Tuning the band gap of NaCl (rock salt) by share of Na replaced by Li

We look for the share of Na replaced by Li that brings the band gap of NaCl (rock salt) to 5.39 eV, to within 0.06 eV, calculating with optB88-vdW in VASP 6.6.1. The settings available for the runs were 0, 25, 50, 75 and 100 %, and no others.

Starting with 100 %, we get 6.48 eV. Our first run used the outermost setting there is, and the value it gave is too high. That leaves just one side to explore, so we move on to 50 %, which yields 5.63 eV. Going by a straight line through the last two runs, the target lies at about 36 %. So the next run is at 25 %, the nearest possible setting, which gives 5.38 eV. That is close enough to the target of 5.39 eV, and the search stops after three runs.